Which strain along [11-20] under uniaxial stress gives HfSe2 (CdI2 type) the wanted band gap

The task was to set the strain along [11-20] under uniaxial stress so that HfSe2 (CdI2 type) had a band gap of 0.501 eV, within 0.009 eV. Calculations with rSCAN in GPAW 26.7.0 answered it. The geometries came from an earlier relaxation with PBE+D3(BJ). Runs were possible only at -1.6, -0.8, 0, +0.8 and +1.6 %.

The search began at 0 %, which gave 0.569 eV. That was too high. One run did not show which way to go, so we tried −0.8 %. It gave 0.503 eV. The result was close enough to the target of 0.501 eV. The search ended after two runs.